### Tuning the mean nearest-neighbour distance of AlInAsP (R3m) by thickness of a film with (11-20) faces

Search for the thickness of a film with (11-20) faces that brings the mean nearest-neighbour distance of AlInAsP (R3m) to 2.4367 Å, within 0.0030 Å, using PBEsol calculations in the unnamed code. We are restricted to 4.1, 8.1, 12.2 and 16.3 Å. Any other setting cannot be run.

The first calculation, at 8.1 Å, comes out at 2.4283 Å. Too low so far, and one run does not show which way to move. Second run at 4.1 Å: 2.3901 Å.

Reversed direction after a step the wrong way. The run at 12.2 Å gives 2.4366 Å. That meets the target of 2.4367 Å within tolerance. No further runs needed.